The aim was to identify, among 11 films that contain molybdenum, a crystal whose density of states near the Fermi level is 0.565 states/eV per atom to within 0.030 states/eV per atom, with each candidate calculated in turn by PBEsol in Quantum ESPRESSO. The following table collects the mean nearest-neighbour distances of the candidates, which are known from earlier calculations.

| candidate | crystal structure | film | mean nearest-neighbour distance (Å) |
|---|---|---|---|
| Hf2Mo2CN(100) | Cmmm | 13.9 Å | 2.11 |
| MoB2(11-20) | P6/mmm | 10.6 Å | 1.94 |
| NbMoN2(11-20) | P-6m2 | 5.9 Å | 2.06 |
| MoC(11-20) | WC type | 5.8 Å | 2.08 |
| TiMo2(010) | P2_1/m | 11.0 Å | 2.62 |
| MoN(10-10) | NiAs type | 5.0 Å | 2.07 |
| IrMoO5(110) | Amm2 | 6.8 Å | 1.79 |
| FeCoMoB4(001) | – | 12 Å, Fe at the surface | 1.93 |
| RuMoSi(110) | half-Heusler | 6.1 Å | 2.42 |
| WMo(100) | Cmmm | 7.9 Å | 2.64 |
| W5Mo2(110) | C2/m | 12.9 Å | 2.64 |

Among films that contain molybdenum, a larger mean nearest-neighbour distance has mostly gone with a higher density of states near the Fermi level in earlier results, and the choice of candidates is guided by this.

A first calculation for IrMoO5(110) gives 0.340 states/eV per atom. With the result below the target, we turned to NbMoN2(11-20), whose mean nearest-neighbour distance of 2.06 Å is larger, and found 0.462 states/eV per atom. Being too low, this led us to a candidate with a larger mean nearest-neighbour distance, namely MoC(11-20) (2.08 Å), for which the calculation gives 0.564 states/eV per atom. As this value agrees with 0.565 states/eV per atom within the tolerance, this is the crystal sought, and the search ends here.